# The biaxial strain in the (001) plane that gives Si2GeSn3N8 (Pm) a chosen volume per atom

The question here is at which biaxial strain in the (001) plane the volume per atom of Si2GeSn3N8 (Pm) reaches 13.23 Å³, within 0.02 Å³. It is answered with PET-OMAD-S+D3(BJ) calculations in UPET. For this question the available runs cover 0, +1, +2 and +3 % only.

The opening run is made at +3 % and comes out at 13.52 Å³. So far the result is too high. It is known that stretching a crystal usually gives it more volume, so +2 % is the natural next step, and it gives 13.38 Å³. A linear estimate from the last two results puts the target near +0.9 %, so the next run is at +1 %, the closest setting available, and gives 13.24 Å³. This result lies within the tolerance, and the search ends.